For B2SbAs (R3m), which strain along [0001] under uniaxial stress brings the phonon-limited hole mobility at 300 K across the stress to 4333 cm²/(V s), give or take 3 cm²/(V s)? We find out by running PBEsol in Quantum ESPRESSO 7.5. For the mobility, the bands were fitted to HSE06 in VASP, and the electron–phonon couplings come from a GGA in Quantum ESPRESSO. Only the settings -3, -1.5, 0, +1.5 and +3 % can actually be computed here.

We start at 0 % and get 4097 cm²/(V s). The value is too low, and one run alone does not show the direction, so we add a run at -3 %. Result: 1523 cm²/(V s).

Wrong direction. Going to the other side, at +1.5 %, we get 4326 cm²/(V s). Right direction, too small a step. Going on to +3 % gives 4333 cm²/(V s). This lands close enough to 4333 cm²/(V s), and we stop.